The aim is to find the pressure that brings the lattice parameter c of NiPtSiGe (Pm) to 5.917 Å with a tolerance of 0.009 Å. Calculations are carried out at the PET-OMat-S level in UPET. The search is restricted to the discrete settings 0, 5, 10 and 15 GPa.

At 0 GPa, the first run returns 5.982 Å. The result to date is too high. It is established that pressure usually shortens the lattice parameters, so the search continues with 10 GPa, for which a value of 5.852 Å is obtained. The last two runs, joined by a straight line, indicate a setting of about 5.0 GPa. The nearest available choice is 5 GPa, returning 5.912 Å. Agreement with 5.917 Å is thus achieved within the tolerance, concluding the search after three runs.